### Screening point defects in crystals that contain carbon for a target maximum gap near the Fermi level

Search among 10 point defects in crystals that contain carbon for a maximum gap near the Fermi level of 3.75 eV (tolerance 0.10 eV). Each candidate run separately, r2SCAN+rVV10 in the unnamed plane-wave code.

Earlier calculations give the following distance to the site's neighbours for the candidates.

```
candidate,crystal structure,defect,mean distance to neighbours (Å)
SiC2N4,Pn-3m,"Ge-doped, cell of 56 atoms",1.6214
Y2CN2O2,P6_3/mmc,"B-doped, cell of 42 atoms",1.3292
SrC2,I4/mmm,"Ba-doped, cell of 24 atoms",3.0010
Al4CO4,Cmc2_1,3.12% Pb,2.2540
Al4SeC2S,I-4,"Cl-doped, cell of 64 atoms",2.5632
KSrCO3F,P-6m2,"P-doped, cell of 42 atoms",1.7619
RbCOF3,P2_1/c,"N-doped, cell of 24 atoms",1.3033
Si3PbC4,P3m1,"Ga-doped, cell of 32 atoms",2.0012
CaCO3,R-3c,"F-doped, cell of 40 atoms",1.5268
HfSiC2,P3m1,"Ga-doped, cell of 72 atoms",2.1095
```

Previous results for point defects in crystals that contain carbon: larger distance to the site's neighbours, mostly smaller maximum gap near the Fermi level. Used to order the candidates.

1. Run 1, Ba-doped SrC2: maximum gap near the Fermi level 1.90 eV.
2. To bring the result up, Al4CO4 with 3.12% Pb is calculated next, with a smaller distance to the site's neighbours of 2.2540 Å. It gives 1.66 eV.
3. Against the heuristic: Al4CO4 with 3.12% Pb is further from the target. Distance to the site's neighbours is not all that counts. Continuing. To bring the result up, N-doped RbCOF3 is calculated next, with a smaller distance to the site's neighbours of 1.3033 Å. It gives 3.70 eV.

This is the crystal sought. Search closed.